At which thickness of a film with (110) faces does the electron affinity of NaF (rock salt) reach 1.108 eV, within 0.005 eV? This is answered with HSE06@PBE calculations in GPAW 26.7.0. Geometry relaxation was done separately, with PBEsol. Runs are available only at 6.6, 9.8, 13.1 and 16.4 Å.

The search begins at 6.6 Å, with a result of 1.181 eV. Run one sat at the edge of the available settings and came out too high. With one side left to search, 13.1 Å is next. Result: 1.108 eV. The target was 1.108 eV. This result is within tolerance, and the search stops here.